At what strain along [001] under uniaxial stress would the density of TaW (Cmmm) reach 17.89 g/cm³, within 0.01 g/cm³? Calculations with PBE in ABINIT 10.8.3 were used to find out. Only a fixed set of settings was available for the simulations: -2.25, -1.5, -0.75 and 0 %.

The search began at -0.75 %, which gave 17.82 g/cm³. With the current value too low, the search drew on a basic fact: stretching a crystal usually lowers its density. Following it, the next run was made at -1.5 % and gave 17.85 g/cm³. Drawing a straight line through the two latest results suggested about -2.50 %. The nearest setting, -2.25 %, gave 17.89 g/cm³. With that, the target of 17.89 g/cm³ was met, and the search stopped.